# How the biaxial strain in the (010) plane can be chosen to give Mo2Se3S (Imm2) a required minimum direct gap

Our question concerns Mo2Se3S (Imm2): for which biaxial strain in the (010) plane is its minimum direct gap equal to 1.02 eV, within a tolerance of 0.01 eV? We answer it by calculation, using VASP with r2SCAN+D3(BJ). Only the settings -1, 0, +1 and +2 % are available for the calculations.

We begin at -1 % and obtain 1.24 eV. Since the first run sat at the edge of the available settings and its value was too high, the remaining settings all lie on one side. Of these, +1 % is tried next and gives 1.12 eV. Assuming a straight line through the two most recent points, we expect the target at about +2.7 %. The run at +2 %, the nearest available setting, gives 1.02 eV. The value agrees with the target of 1.02 eV within the tolerance, which concludes the search after three runs.